# Finding a target bulk modulus among crystals of space group Cm

Among 12 crystals of space group Cm, I searched for one with a bulk modulus within 1.0 GPa of 44.3 GPa, calculating the candidates one at a time with SevenNet-l3i5+D3(BJ) in SevenNet 0.13.0. The table below lists the mean nearest-neighbour distance of each candidate, taken from earlier calculations.

| candidate | mean nearest-neighbour distance (Å) |
|---|---|
| AlGaIn2Sb4 | 2.6983 |
| AlInO3 | 1.9035 |
| Ga3In5Te3Se5 | 2.6139 |
| AlInSe3 | 2.5101 |
| AlInS3 | 2.3714 |
| Bi2Sb2Te5Se | 3.0010 |
| MgCd2HgS4 | 2.4914 |
| Zn3CdHg2S6 | 2.4020 |
| GaIn5Sb6 | 2.7734 |
| Ga3In3Se4S2 | 2.4954 |
| ScInTe3 | 2.8866 |
| Al4SbAs3 | 2.4922 |

For crystals of space group Cm, earlier results indicate that a larger mean nearest-neighbour distance mostly goes with a smaller value of bulk modulus, and I chose the candidates with this in mind.

For the first candidate, AlInO3, the bulk modulus is 113.2 GPa. Too high, so I looked for a larger mean nearest-neighbour distance and took AlGaIn2Sb4 (2.6983 Å). The result is 43.9 GPa. This crystal is the one I was looking for.